In this example we search 11 crystals of space group P1 for a density of 5.282 g/cm³, allowing 0.200 g/cm³, and we calculate the density of one candidate at a time with PBE in VASP.

The table below lists the mean atomic mass of every candidate, which is known in advance.

| candidate | mean atomic mass (u) |
|---|---|
| HfSn2Se6 | 99 |
| Al3Ga5In2Tl2N12 | 52 |
| LiSe4 | 65 |
| P2Te | 63 |
| NiSi5 | 33 |
| Zn5CdTe6 | 100 |
| SnBiO2 | 90 |
| MgS | 28 |
| GaP2 | 44 |
| CaAl2Si6O16 | 21 |
| SnTe | 123 |

Among crystals of space group P1, a higher mean atomic mass has mostly gone together with a higher density in earlier results. We use this trend to decide which candidate to try next.

The first candidate is LiSe4, and the calculation gives a density of 4.676 g/cm³.

As the last result is too low, we pick HfSn2Se6, whose mean atomic mass of 99 u is higher, and find 5.339 g/cm³.

This crystal thus meets the target of 5.282 g/cm³ within the tolerance, and the search is complete after two runs.